Calculations with PET-MAD-S 1.6+D3(BJ) in UPET 0.3.1 are used to identify which of 12 crystals of three elements has a mean nearest-neighbour distance of 2.729 Å, within 0.030 Å. The candidates are treated one at a time.

Prior to the search, the mean atomic mass of each candidate is known. These values are given below.

| candidate | structure | mean atomic mass (u) |
|---|---|---|
| Cs2PdCl6 | Fm-3m | 64.99 |
| Sc2InN3 | P-3m1 | 41.13 |
| IrPS | Pmn2_1 | 85.08 |
| Sb4Te3Se3 | Pmn2_1 | 110.68 |
| MgNb2S4 | Pnnm | 48.34 |
| MgSiO3 | R-3 | 20.08 |
| Zn4CdSe5 | R3m | 76.88 |
| In5As3P2 | Imm2 | 86.08 |
| ZnCd2Te3 | Imm2 | 112.17 |
| MgSnO2 | Imma | 43.75 |
| ZrSnS4 | P-4m2 | 56.36 |
| InAlN2 | Cm | 42.45 |

Earlier results for crystals of three elements show that those with a higher mean atomic mass mostly have a larger mean nearest-neighbour distance. This guides the choice of candidates.

The search begins with MgSiO3, which gives 1.804 Å. As the value falls short of the target, the next candidate is chosen with a higher mean atomic mass. This is Sb4Te3Se3 (110.68 u), which yields 2.743 Å. This crystal is therefore the one sought, and the search ends.